Calculations with PBEsol in SIESTA are used to find at which biaxial strain in the (001) plane the volume per atom of NiPtRu2 (P4mm) comes to 13.230 Å³, within 0.030 Å³. Runs could be performed at -2.4, -1.2, 0, +1.2 and +2.4 % and at no other settings.

The search begins at 0 %, which gives 13.085 Å³. Here the value was too low, and stretching a crystal usually gives it more volume. The next setting chosen on that basis was +1.2 %, giving 13.227 Å³. The result falls within the tolerance, which concluded the search.